# Target volume per atom for SiGeO4 (P2_1): search over strain along [001] under uniaxial stress

The aim is to find the strain along [001] under uniaxial stress at which SiGeO4 (P2_1) has a volume per atom of 14.500 Å³, to within 0.010 Å³. Calculations use PBEsol in GPAW 26.7.0. Only the settings -0.8, 0, +0.8 and +1.6 % can be computed, and the search is restricted to them.

The search begins at 0 %, which gives 14.586 Å³.

So far the result is too high. It is known that stretching a crystal usually gives it more volume. This points to −0.8 % as the next setting, which yields 14.493 Å³. The result is close enough to 14.500 Å³, and no further runs are needed.